Target: a density of 3.84 g/cm³ ± 0.30 g/cm³. Candidates: 13 crystals that contain aluminium. Method: PET-OMat-S, UPET, one candidate per run.

For each candidate the mean atomic mass is known in advance. The table gives these values.

| candidate | structure | mean atomic mass (u) |
|---|---|---|
| AlIn2AsP2 | P3m1 | 65.58 |
| Sc3AlSi | Pm-3m | 37.99 |
| SrAl2In2 | Imm2 | 74.24 |
| LiAlC2O6 | R-3 | 15.39 |
| TaAlPt | half-Heusler | 134.34 |
| AlGa3As2N2 | Fmm2 | 51.75 |
| Al8CoPtRh4Ru2 | I4mm | 67.73 |
| Al4NiPt2Ru | Cmmm | 82.23 |
| Sc2AlIn2N5 | C2/m | 41.66 |
| AlGa2N3 | Imm2 | 34.74 |
| TiTaAl6 | C2/m | 48.84 |
| Ti2Al2Cu3Ag | Pm | 56.03 |
| AlIn3SbN3 | Pmm2 | 66.90 |

Among crystals that contain aluminium, earlier calculations indicate that a higher mean atomic mass usually goes with a higher density, and the search is guided accordingly.

The first candidate is Al8CoPtRh4Ru2, and its density comes out at 8.37 g/cm³.

Since the value lies above the target, LiAlC2O6 is chosen for its lower mean atomic mass of 15.39 u. Its result is 2.84 g/cm³.

Joining the two latest results by a straight line places the target near a mean atomic mass of 24.85 u. AlGa2N3, with 34.74 u, is the nearest remaining candidate and yields 5.07 g/cm³.

No crystal was found to meet the target of 3.84 g/cm³. According to the rule governing the search and the values obtained so far, the required mean atomic mass lies between 15.39 u and 34.74 u, and none of the untried candidates lies within that span. Closest recorded value: 2.84 g/cm³, for LiAlC2O6.